Effect of share of Se replaced by Te on the lattice parameter a of PbSe (rock salt)

The share of Se replaced by Te at which PbSe (rock salt) attains a lattice parameter a of 6.57 Å, within 0.02 Å, is sought through calculations with PBE in Quantum ESPRESSO. The runs are restricted to 0, 25, 50, 75 and 100 %.

The first run, at 75 %, gives 6.49 Å.

To learn which way raises the value, which is too low, a second run at 25 % follows, with 6.31 Å.

A linear estimate places the target at about 97 %. The run at the nearest setting, 100 %, yields 6.56 Å.

This meets the target within the tolerance and concludes the search.